**Thickness of a film with (110) faces as a control on the mean nearest-neighbour distance of MgTe (rock salt)**

We want the mean nearest-neighbour distance of MgTe (rock salt) at 2.78 Å, within 0.01 Å. Calculations with r2SCAN in VASP tell us which thickness of a film with (110) faces achieves this. We treat the settings as a discrete list: 4.2, 8.4, 12.5 and 16.7 Å. A run at any value outside this list is not possible.

At 12.5 Å, our first run yields 2.83 Å. That is too high, and one run does not show which way to go, so we try 8.4 Å. It gives 2.78 Å. This result meets the target within the tolerance, and the search ends.